# Co3Rh (P-6m2): adjusting pressure to reach a prescribed lattice parameter a

At what pressure does Co3Rh (P-6m2) attain a lattice parameter a of 2.56 Å, to within 0.01 Å? Calculations with CHGNet 0.3.0 in the chgnet package are used to answer this. Within this study, a crystal can be evaluated at 0, 5, 10 and 20 GPa only.

The initial setting is 0 GPa. This gives 2.60 Å. The result up to this point is too high. Given that pressure usually shortens the lattice parameters, the setting 5 GPa is examined next. It gives 2.58 Å. The last two results, joined by a straight line, point to about 10.0 GPa. Calculation at the nearest available setting, 10 GPa, returns 2.56 Å. This is within the tolerance around the target, and no further runs are needed. The search required three runs in total.

The complete set of runs, arranged in the order in which they were made, is given in the table below.

| pressure (GPa) | a (Å) |
|---|---|
| 0 | 2.60 |
| 5 | 2.58 |
| 10 | 2.56 |